This search seeks the biaxial strain in its plane for which the mean nearest-neighbour distance of Sb2S3 (single layer) equals 2.6990 Å within 0.0008 Å. All runs are PBEsol calculations in VASP. Only the settings -1, -0.5, 0, +0.5 and +1 % are available for calculation.

At 0 %, the first run yields 2.6952 Å. The last result was too low. The relevant physical fact is that stretching a crystal usually moves its atoms apart. Accordingly, +1 % was chosen next. This run gave 2.7035 Å. Drawing a straight line through the last two runs gives about +0.46 %. At +0.5 %, the nearest available setting, the result is 2.6994 Å. This is within the tolerance. The search is complete.